A search among crystals of space group R-3m for a given density

This section reports on a search among 15 crystals of space group R-3m for one with a density of 9.703 g/cm³, with a tolerance of 0.200 g/cm³. Each candidate is calculated in turn with PBEsol in CP2K.

Each candidate's mean atomic mass, known beforehand, is given in the following table.

```
candidate	mean atomic mass (u)
AlAgO2	41.7
Bi	209.0
YInN2	57.9
NiCu	61.1
LiCrO2	22.7
MgZnO2	30.4
CuAsTe2	98.4
NbBiO2	83.5
TiTaC2	63.2
CoAgO2	49.7
V3BiSb	96.7
CsLuSe2	116.5
GaP	50.3
BiSb3	143.6
KN3	20.3
```

Earlier results for crystals of space group R-3m show that those with a higher mean atomic mass mostly have a higher density, and this guides the choice of candidates.

The search started from GaP, for which the calculated density is 4.098 g/cm³. Since the value falls short of the target, the next candidate was chosen with a higher mean atomic mass. This is BiSb3, at 143.6 u, and the result was 7.294 g/cm³. As the value is too low, the search moved to a higher mean atomic mass, taking Bi (209.0 u). The outcome was 9.665 g/cm³. This identifies the crystal sought, and no further candidates need to be examined.